# Matching a required mean nearest-neighbour distance within crystals that contain tin

This section searches 9 crystals that contain tin for a mean nearest-neighbour distance of 2.2611 Å ± 0.0200 Å. Calculations use PET-MAD-S 1.6 in UPET 0.3.1, one candidate at a time.

The candidates and their known mean atomic mass:

| candidate | structure | mean atomic mass (u) |
|---|---|---|
| GeSn3C2 | Imm2 | 75.46 |
| Si4GeSnN8 | Pm | 29.70 |
| GeSn2Pb | R3m | 129.31 |
| CuAu2Sn3 | R-3c | 135.60 |
| CaSn3Se4 | Pm-3m | 89.01 |
| CdSnPbSe3 | I4mm | 112.54 |
| Nb6SnPb | Pm-3 | 110.42 |
| SiGe4Sn3 | P-43m | 84.34 |
| SnP3 | R-3m | 52.91 |

Among crystals that contain tin, a higher mean atomic mass has mostly gone with a larger mean nearest-neighbour distance in earlier results, and the search uses this.

The first candidate is GeSn2Pb. Its mean nearest-neighbour distance is 2.7360 Å. This is too high, so a crystal with a lower mean atomic mass is next: SiGe4Sn3, with 84.34 u. It gives 2.5225 Å. The result exceeds the target. The next choice, SnP3, has a lower mean atomic mass of 52.91 u and gives 2.3422 Å. Fitting a straight line to the last two points gives a mean atomic mass of about 38.77 u. Si4GeSnN8, at 29.70 u, is the nearest match left. It yields 1.7641 Å. The search ended without a match. Based on the results so far and the rule that guided the search, the wanted crystal should have a mean atomic mass between 29.70 u and 52.91 u. None of the untried candidates lies in that range. The closest result was that of SnP3, at 2.3422 Å.